Calculations with PBE, performed in VASP, are used to find the pressure that brings the product of resistivity and mean free path of TiH2 (fluorite) to 10.726 ×10⁻¹⁶ Ω m² within 0.006 ×10⁻¹⁶ Ω m². Runs can be carried out at 0, 1.5, 3 and 4.5 GPa and at no other settings.

Starting at 4.5 GPa, the calculation yields 10.716 ×10⁻¹⁶ Ω m². With the first run placed at the extreme setting and its value too low, all remaining candidates lay on one side. Of these, 3 GPa was calculated next and yielded 10.730 ×10⁻¹⁶ Ω m². This is within the tolerance of the target, 10.726 ×10⁻¹⁶ Ω m², and the search was ended after two runs.